# Screening crystals that contain bromine by maximum zone-centre phonon frequency without LO shift

Which of 9 crystals that contain bromine has a maximum zone-centre phonon frequency without LO shift of 321 cm⁻¹, within 9 cm⁻¹? We calculated the maximum zone-centre phonon frequency without LO shift one candidate at a time with PET-OMat-S+D3(BJ) in UPET 0.3.1. The bulk modulus of every candidate is available from earlier calculations and is collected here.

```
candidate  structure  bulk modulus (GPa)
Bi2I5Br           Cm                10.2
CaCdBr4         C2/m                17.1
Zn2BrCl3        P3m1                25.9
TaBiBr8         P2/m                13.6
Hf2BrN2Cl        R3m                48.4
BaSbBr          Fdd2                26.1
TiPBr           P3m1                35.8
GaAgBr4         C2/m                20.6
Mg2SnBr6        C2/m                16.9
```

The choice is guided by earlier results for crystals that contain bromine, in which a higher bulk modulus mostly came with a higher maximum zone-centre phonon frequency without LO shift.

The search began with BaSbBr, with a result of 115 cm⁻¹.

Too low, so a higher bulk modulus was needed next. Hf2BrN2Cl, with a bulk modulus of 48.4 GPa, yields 619 cm⁻¹.

A straight line through the last two results puts the target at a bulk modulus of about 35.2 GPa. Of the remaining candidates, TiPBr (35.8 GPa) comes nearest, and it gives 378 cm⁻¹.

Taken together, the results so far and the rule guiding the search place the wanted crystal at a bulk modulus between 26.1 GPa and 35.8 GPa, but none of the remaining untried candidates falls in that range. The closest result was that of TiPBr, at 378 cm⁻¹, so the search ends here after three runs without a match.